This workflow looks for the biaxial strain in the (100) plane that brings the strain normal to the plane of Si7Ge (Amm2) to -0.50 %, with a tolerance of 0.05 %. The calculations use PBEsol in VASP 6.6.1. Only the settings -1, -0.5, +0.5 and +1 % can be computed.

The first run, at +0.5 %, gives -0.24 %.

So far the value is too high. It is known that a crystal that is stretched in a plane usually gets thinner across it, and this points to +1 % as the next setting. The run there returns -0.47 %.

This value matches -0.50 % within the tolerance, which ends the search.